At which biaxial strain in the (010) plane does the effective hole mass of VCu3Se2S2 (Cmm2) come to 0.666 mₑ, within 0.004 mₑ? Calculations with PBE in VASP 6.6.1 answer this. The settings that can be run are -2.4, -1.2, 0, +1.2 and +2.4 %, and nothing in between.

A first calculation at 0 % yields 0.641 mₑ.
At this point the result is too low, but one run cannot show the direction. A second run at +1.2 % yields 0.667 mₑ.
That is close enough to 0.666 mₑ to lie within the tolerance, so the search stops after two runs.